We look for the pressure at which BAsO4 (I-4) has a mean nearest-neighbour distance of 1.4973 Å. A deviation of up to 0.0006 Å is accepted. Each run is an r2SCAN calculation with GPAW. Runs can be done at 0, 3, 6 and 9 GPa and nowhere else. Any answer has to come from one of these settings.

The first run, at 0 GPa, gives 1.5081 Å. The last result is too high. The relevant physics is that pressure usually brings the atoms closer together. 3 GPa lies on the side this suggests. Its result is 1.5037 Å. A straight line through the last two points hits the target near 7.4 GPa. Running at 6 GPa, the closest setting, gives 1.5000 Å. A straight line through the last two runs reaches the target at about 8.2 GPa. The nearest available setting is 9 GPa, which gives 1.4969 Å. That is within the tolerance of the target. The search ends here.